For Zn2SeS (P-4m2), we ask which biaxial strain in the (001) plane gives a phonon-limited hole mobility at 300 K normal to the strained plane of 121.2 cm²/(V s), with a tolerance of 3.0 cm²/(V s), and answer it with PBEsol runs in Quantum ESPRESSO 7.5. Mobilities combine HSE06 bands (VASP) with GGA electron–phonon couplings (Quantum ESPRESSO). Runs can be performed at 0, +1.5, +3 and +4.5 %, but not at any intermediate setting.

A first run at 0 % gives 55.8 cm²/(V s). The first run used an end setting of the range and gave a value that is too low, so only settings on one side remain. We therefore continue with +3 %, which gives 96.8 cm²/(V s).

The last two runs suggest, on a straight line, a setting of about +4.8 %. We use +4.5 % and get 120.3 cm²/(V s). This lies within the tolerance, which completes the search.